PBEsol calculations in the unnamed code are used to find the pressure that gives Mn2NiAuSb2 (R3m) a maximum atomic spin moment of 3.744 μB. A result within 0.006 μB counts as a match. The settings that can be computed are 0, 2, 4, 6 and 8 GPa.

The first calculation is done at 0 GPa. It gives 3.861 μB. The search began at the end of the range. That first value was too high. So the remaining settings all lie on one side. Next comes 2 GPa, which gives 3.829 μB. By a straight line through the last two results, the target lies at about 7.3 GPa. 8 GPa is the nearest setting that can be used. It gives 3.743 μB. That is within the allowed distance from 3.744 μB. The search is complete.